For W2MoSi6 (C222), we look for the strain along [100] under uniaxial stress that gives a uniaxial stress of -3.04 GPa within 0.50 GPa. Each run is a calculation with PET-OMAD-S in UPET. Only the settings -1.5, -0.75, +0.75 and +1.5 % can be used in the calculations.

Starting at +0.75 %, the value comes out as 2.53 GPa. Because the current value is too high and more stretching needs more tensile stress, the setting is moved accordingly. The run at -1.5 % gives -5.55 GPa. According to a straight line through the last two points, the target lies at roughly -0.80 %. At -0.75 %, the nearest available setting, the value is -2.70 GPa. With this value the target of -3.04 GPa is met within the tolerance, and the search is finished.